**Crystals that contain phosphorus screened for a target density**

The task is to find a crystal among 11 crystals that contain phosphorus whose density is 5.269 g/cm³. A deviation of 0.100 g/cm³ is allowed. We calculate one candidate after another with AM05 in Quantum ESPRESSO. The table below lists the candidates with their known mean atomic mass.

```
candidate	mean atomic mass (u)
Al2PN (P3m1)	24.7
InP (wurtzite)	72.9
BP (wurtzite)	20.9
AlP (zinc blende)	29.0
In3As2P (P3m1)	87.5
Al2InP3 (P3m1)	43.6
In2PN (P3m1)	68.7
Ga2PN (P3m1)	46.1
AlGaIn2AsP3 (Amm2)	61.8
In2AsP (P3m1)	83.9
BP (zinc blende)	20.9
```

Earlier data on crystals that contain phosphorus help here. In these, the density is mostly higher where the mean atomic mass is higher. This tells us which candidate to try.

We start with Al2PN. The result is 2.741 g/cm³. We are below the target. Next is In2AsP, with a higher mean atomic mass of 83.9 u. Its result is 5.178 g/cm³. The tolerance is met. We have found the crystal we were looking for.